Among 10 crystals of space group P4mm, I looked for one with a minimum direct gap of 1.8 eV, within 0.1 eV, calculating one at a time with r2SCAN in VASP 6.6.1.

Earlier calculations already give the formation energy of every candidate, listed below.

| candidate | formation energy (eV/atom) |
|---|---|
| Na2Cu2TeSe | -0.648 |
| NaSn2BiO6 | -1.667 |
| NbInAg2O5 | -1.453 |
| MgHfO3 | -3.174 |
| YSc2InN4 | -1.550 |
| Y2ScInN4 | -1.507 |
| SrZn2AsP | -0.697 |
| YScGa2N4 | -1.067 |
| SrTaNO2 | -2.664 |
| BaNbNO2 | -2.577 |

Among crystals of space group P4mm, a higher formation energy has mostly gone with a smaller minimum direct gap in earlier results. That steered which candidate I picked next.

The first candidate was YSc2InN4, and its minimum direct gap came out as 0.8 eV. Too low, so I picked SrTaNO2, whose formation energy of -2.664 eV/atom is lower. Its result was 1.8 eV. Since this is within the tolerance, this crystal is the answer, found after two runs.